We have 9 crystals of space group P4/mmm. We want one with a longitudinal speed of sound of 6.943 km/s, give or take 0.100 km/s. Each candidate is calculated in turn, using WC in SIESTA. Before we start, here is the volume per atom of each candidate, taken from earlier calculations.

| candidate | volume per atom (Å³) |
|---|---|
| Mg4SiGe | 21.576 |
| Cd3BN3 | 13.328 |
| Ba2ZrPbO6 | 15.325 |
| Mg3BN3 | 10.902 |
| Sr2ZrPbO6 | 14.768 |
| Cd2Rh | 20.465 |
| LaSn2Pb | 27.854 |
| ZrTaC2 | 11.809 |
| ZrHfN2 | 11.685 |

Among crystals of space group P4/mmm, a larger volume per atom mostly goes with a lower longitudinal speed of sound. This guides our choice. The first candidate is Ba2ZrPbO6. Its longitudinal speed of sound comes out at 5.857 km/s. To bring the value up, the next candidate has a smaller volume per atom: ZrHfN2 (11.685 Å³). The result is 6.878 km/s. So this is the crystal that matches the target of 6.943 km/s. The search ends.